Using PET-OMat-S in UPET, we searched for the strain along [001] under uniaxial stress at which the uniaxial stress of Fe2CoNi5 (Pmmm) equalled 3.324 GPa within 0.300 GPa. Only -2.4, -1.2, +1.2 and +2.4 % were open to calculation, so the answer had to be chosen from among these values.

We began at +1.2 % and obtained 1.662 GPa. The result so far was too low. Since more stretching needs more tensile stress, the next run used +2.4 %, which gave 3.430 GPa. With the result inside the tolerance around the target of 3.324 GPa, the search finished after two runs.